### Looking for a crystal with a chosen elastic constant C11 among crystals with the rock-salt structure

My aim was to find a crystal among 8 crystals with the rock-salt structure with an elastic constant C11 of 182 GPa, allowing a deviation of 5 GPa. Each candidate was calculated separately with SCAN in GPAW 26.7.0. The table below lists the formation energy of each candidate, taken from earlier calculations.

```
candidate	formation energy (eV/atom)
GeTe	-0.037
LiCl	-2.100
LiH	-0.477
GeSe	-0.170
LiF	-3.149
LiBr	-1.842
LiI	-1.493
GeS	-0.229
```

For crystals with the rock-salt structure, earlier results suggest that the elastic constant C11 is mostly higher when the formation energy is higher. I used this rule to pick candidates.

The first candidate I calculated was LiCl, and its elastic constant C11 came out as 67 GPa.

To bring the result up, I went to GeSe, which has a higher formation energy (-0.170 eV/atom). Its result was 179 GPa.

I took this crystal as the answer, having made two runs.